Which of 14 crystals of space group P3m1 has a volume per atom of 19.718 Å³, within 0.500 Å³? The volume per atom is calculated for one candidate at a time, with r2SCAN+D3(BJ) in the unnamed code. The mean atomic mass of each candidate is already known:

\begin{tabular}{lr}
\hline
candidate & mean atomic mass (u) \\
\hline
Cd3Te2Se & 112 \\
AlGa2Sb3 & 89 \\
SbAs5Te7Se2 & 103 \\
In5SbTe7Se2 & 116 \\
AlGa2P3 & 43 \\
Ga8Se5S3 & 66 \\
AlGa2As2P & 58 \\
Hf4TiSe8S2 & 97 \\
GaB5PN5 & 19 \\
Al4Se3S & 47 \\
W2Se3S & 106 \\
Mg4Hg2Te3Se3 & 93 \\
Hg3Te2Se & 156 \\
AlGa2As3 & 65 \\
\hline
\end{tabular}

Earlier results for crystals of space group P3m1 show a trend. Those with a higher mean atomic mass mostly have a larger volume per atom. This guides the choice. Candidate one is AlGa2Sb3. Its calculated volume per atom is 28.592 Å³. Above target, so the search turns to a lower mean atomic mass. AlGa2P3 has 43 u and gives 20.091 Å³. The search ends with AlGa2P3. Its value of 20.091 Å³ lies within the tolerance. Total: two runs.